The formation energy of crystals of space group C2/m: locating a target value

Among 12 crystals of space group C2/m, one is to be found whose formation energy equals -0.39 eV/atom within a tolerance of 0.09 eV/atom. The candidates are calculated one after another, with PBEsol in VASP 6.6.1.

Below, each candidate is listed together with its known mean atomic mass.

```
candidate,mean atomic mass (u)
SiSn3O8,43
Au4Pd,179
Sr2CdTeO6,51
GeSn2C3,58
YSc3In2P6,53
CrCo2CuO4,37
Li6H5F,5
Ca2VPtO6,42
Y2Sc5N7,36
InSbOF5,43
Cu2P2Se7,67
Zr2NbTe6,116
```

Among crystals of space group C2/m, a higher mean atomic mass has mostly been found to go with a higher formation energy. The choice of candidates is guided accordingly. A first calculation is made for Y2Sc5N7, giving -1.99 eV/atom. As the result is too low, Zr2NbTe6 is taken next, its mean atomic mass of 116 u being higher. The calculation gives -0.73 eV/atom. This is too low, so a crystal with a higher mean atomic mass is taken next: Au4Pd, whose mean atomic mass is 179 u. It gives -0.06 eV/atom. On the basis of the results obtained and the rule used to guide the search, the required crystal is expected to have a mean atomic mass between 116 u and 179 u. None of the candidates not yet calculated falls within this interval. The closest value found is that of Au4Pd, -0.06 eV/atom, and the search is therefore ended after three runs.